### Tuning the mean nearest-neighbour distance of MoTeO6 (Pmn2_1) by biaxial strain in the (010) plane

Aim: find the biaxial strain in the (010) plane at which MoTeO6 (Pmn2_1) has a mean nearest-neighbour distance of 1.8474 Å, within 0.0007 Å. The runs use rev-vdW-DF2 in VASP 6.6.1. We can run at -2, -1, 0, +1 and +2 % and at no other settings.

Starting at 0 %, the result is 1.8436 Å.

Because stretching a crystal usually moves its atoms apart, and the current value is too low, +2 % is the setting to try next. It gives 1.8511 Å.

The last two runs, joined by a straight line, point to roughly +1.0 %. Running at +1 %, the nearest available, gives 1.8474 Å.

This meets the target of 1.8474 Å to within the tolerance, and the search ends.